**Biaxial strain in the (001) plane as a means of setting the density of ZrHfTi2O8 (Cm)**

Calculations with r2SCAN in VASP 6.6.1 are used to locate the biaxial strain in the (001) plane at which the density of ZrHfTi2O8 (Cm) reaches 5.398 g/cm³ to within 0.006 g/cm³. Runs are limited to -2.4, -1.6, -0.8 and 0 %, and no intermediate settings are available.

A first calculation is made at 0 % and gives 5.313 g/cm³.

Physically, stretching a crystal usually lowers its density. As the value so far is too low, the next run was made with -0.8 %, which yields 5.358 g/cm³.

A straight line through the last two runs reaches the target at about -1.51 %. The nearest available setting is -1.6 %, which gives 5.396 g/cm³.

The deviation from the target is now within the tolerance. In all, three runs were made.